**The minimum direct gap of ZnGeP2 (I-42d) as a function of biaxial strain in the (001) plane**

Using SCAN in VASP, we search for the biaxial strain in the (001) plane that gives ZnGeP2 (I-42d) a minimum direct gap of 1.666 eV, within a tolerance of 0.005 eV. Keep in mind that the runs are limited to -1.5, -1, -0.5 and 0 %.

At 0 %, the first result is 1.605 eV. We started at the edge of the range and landed too low. From here the search can only go one way, so we try -1 %. This gives 1.694 eV. A linear estimate from the last two points puts the target near -0.69 %, so we run at -0.5 %, the closest setting, and get 1.668 eV. That meets the target, so we stop after three runs.